**The search for a given volume per atom among crystals of space group Cm**

This section searches 10 crystals of space group Cm for one whose volume per atom equals 11.460 Å³, allowing a deviation of 0.600 Å³. Each candidate is calculated separately in VASP with PBEsol.

For all candidates, the mean atomic mass is known in advance and is given below.

| candidate | mean atomic mass (u) |
|---|---|
| Zr2HfTiO8 | 44.73 |
| Sc3ZrHf4Si4Ge4 | 83.93 |
| HfSeS | 96.51 |
| AlGaIn4As6 | 83.79 |
| Mg2Zn2SiGeO8 | 29.15 |
| MgZn2CdSe2S2 | 61.19 |
| Zr5HfC3N3 | 59.39 |
| Al6PN5 | 21.91 |
| Ga8AsP7 | 53.10 |
| Zn3CdTe4 | 102.37 |

The choice of candidates draws on earlier results for crystals of space group Cm, which indicate that a higher mean atomic mass mostly goes together with a larger volume per atom.

The calculation for Zn3CdTe4, taken first, gives 29.420 Å³. To lower the result, a candidate with a lower mean atomic mass is selected, namely Mg2Zn2SiGeO8 (29.15 u). It yields 11.446 Å³. The calculation for Mg2Zn2SiGeO8 gives 11.446 Å³, which satisfies the target of 11.460 Å³. The search thus ends after two runs.